Adjustment of share of Br replaced by I to set the band gap of Li4BrCl3 (R-3m)

At what share of Br replaced by I does the band gap of Li4BrCl3 (R-3m) equal 5.0 eV to within 0.1 eV? This is determined by PBE calculations in GPAW 26.7.0. The set of permitted settings is restricted to 0, 33.3, 66.7 and 100 %.

A first calculation at 33.3 % returns 4.4 eV. The value falls short of the target, and the direction of the dependence is not yet known. A second run at 66.7 % gives 3.9 eV. The value moved away from the target. The setting is therefore changed in the opposite direction, to 0 %, giving 5.1 eV. The result lies within the tolerance, so the search ends here.